Using CP2K with optB88-vdW, elastic constant C33 is calculated candidate by candidate to find which of 13 crystals that contain molybdenum reaches 476.6 GPa within 20.0 GPa.

Earlier calculations give the volume per atom of each candidate, as listed below.

| candidate | structure | volume per atom (Å³) |
|---|---|---|
| WMo3Te8 | P-6m2 | 27.3 |
| NbWMo2S8 | P-6m2 | 18.6 |
| WMoTe4 | P-6m2 | 27.3 |
| MoSe2 | P6_3/mmc | 21.6 |
| MoP | WC type | 14.7 |
| MoTeSe | P6_3mc | 24.3 |
| MoSeS | P3m1 | 19.8 |
| MoTeS | P6_3mc | 22.1 |
| NbMo3 | P4/mmm | 16.5 |
| WMoTe2Se2 | P-6m2 | 24.0 |
| WMoSe2S2 | P3m1 | 19.7 |
| NbMoN2 | P-6m2 | 10.7 |
| TaVMo | P3m1 | 15.8 |

Among crystals that contain molybdenum, a larger volume per atom has mostly gone with a lower elastic constant C33 in earlier results. The choice of candidates follows this trend. We begin with WMo3Te8, obtaining 40.3 GPa. Since the value is too low, NbWMo2S8 is tried next, having a smaller volume per atom of 18.6 Å³. It yields 61.4 GPa. A smaller volume per atom is needed, and NbMoN2 (10.7 Å³) is calculated next, returning 695.6 GPa. Following a straight line through the last two results points to a volume per atom of roughly 13.4 Å³. The nearest candidate, MoP with 14.7 Å³, gives 473.3 GPa. This crystal is the one sought, and the search ends after four runs.